The search is among 11 crystals that contain aluminium. The target is a minimum direct gap of 1.08 eV, within 0.10 eV. Calculations are made singly, with PBEsol+D3(BJ) in SIESTA. Earlier work provides formation energy for each candidate, as listed in the following table.

```
candidate,structure,formation energy (eV/atom)
AlSb,zinc blende,-0.04
Al3InO6,R3,-2.78
Al4SbAs2P,Amm2,-0.28
AlIn2As2P,Imm2,-0.23
AlGa6Sb2As5,Cm,-0.21
AlIn2Sb3,P3m1,0.00
Zn2Al3InO8,Cm,-2.37
Al2SbAs,R3m,-0.18
Al2O3,R3m,-3.07
AlIn2P3,P3m1,-0.24
AlIn2As3,P3m1,-0.21
```

The choice is guided by earlier results for crystals that contain aluminium. In these, a higher formation energy mostly went with a smaller minimum direct gap.

1. First, AlIn2As3 is calculated. The result is 0.34 eV.
2. This is too low. So a crystal with a lower formation energy is taken next: AlIn2P3, with -0.24 eV/atom. It gives 1.37 eV.
3. This is too high. So a crystal with a higher formation energy is taken next: AlIn2As2P, with -0.23 eV/atom. It gives 0.68 eV.

Among the untried candidates, none has a formation energy between -0.24 eV/atom and -0.23 eV/atom. This interval is where the wanted crystal is expected, given the results so far and the search rule. The search is therefore ended without a hit. The closest value was 1.37 eV, for AlIn2P3.